**Search over strain along [100] under uniaxial stress for a target density of NbW2Mo2 (Fmmm)**

This search looked for the strain along [100] under uniaxial stress that brought the density of NbW2Mo2 (Fmmm) to 13.18 g/cm³, within 0.01 g/cm³, using PET-MAD-S 1.6 calculations in UPET 0.3.1. The settings open to the runs were limited to -1, 0, +1 and +2 %.

The search began at 0 %, which gave 13.30 g/cm³. At this point the result was too high. It is known that stretching a crystal usually lowers its density, so the search moved to +1 %. This gave 13.24 g/cm³.

From the last two runs, a linear estimate placed the target near +2.0 %. The closest setting that could be used was +2 %, where the value was 13.18 g/cm³. Since this lay within the tolerance, the search was complete.